# A worked search through crystals of four elements for a given volume per atom

Here it is shown how one of 11 crystals of four elements can be found with a volume per atom within 0.4 Å³ of 13.3 Å³. Each calculation is made with SevenNet-l3i5 in SevenNet 0.13.0 and covers a single candidate. For all candidates, the mean atomic mass is known in advance. It is given in the table below.

| candidate | structure | mean atomic mass (u) |
|---|---|---|
| AlGaIn2As4 | R3m | 78 |
| NaTi2BiO6 | P4/mmm | 42 |
| GaCoCuSb | Pmc2_1 | 78 |
| BaSrRu2O6 | Fm-3m | 52 |
| Al6CoCu4Ir | P2/m | 56 |
| ZrHf3TiN5 | Imm2 | 74 |
| ScAlBN3 | P3m1 | 21 |
| YScInN3 | P3m1 | 48 |
| Sc2TiAlO6 | P4/mmm | 26 |
| Zr3Cu2Pd2Si2 | Amm2 | 74 |
| Al3Ga3As2P4 | Pmm2 | 47 |

Earlier results for crystals of four elements show that those with a higher mean atomic mass mostly have a larger volume per atom. This is used to guide the choice of the next candidate.

The first candidate is AlGaIn2As4, for which a volume per atom of 26.7 Å³ is obtained.

The value is too high. The next candidate is therefore Sc2TiAlO6, whose mean atomic mass of 26 u is lower, and 10.6 Å³ is found for it.

The result lies below the target. For this reason NaTi2BiO6 is taken next, as its mean atomic mass is higher (42 u). A value of 11.9 Å³ is obtained.

The next candidate is chosen with a straight line through the last two results, which meets the target at a mean atomic mass of about 59 u. This is closest to Al6CoCu4Ir (56 u), which gives 13.8 Å³.

From the last two results, a straight line suggests a mean atomic mass of about 52 u. The candidate closest to this is BaSrRu2O6, with 52 u, and a value of 13.1 Å³ is found.

This result lies within the tolerance, and the search among the crystals is stopped here after five runs.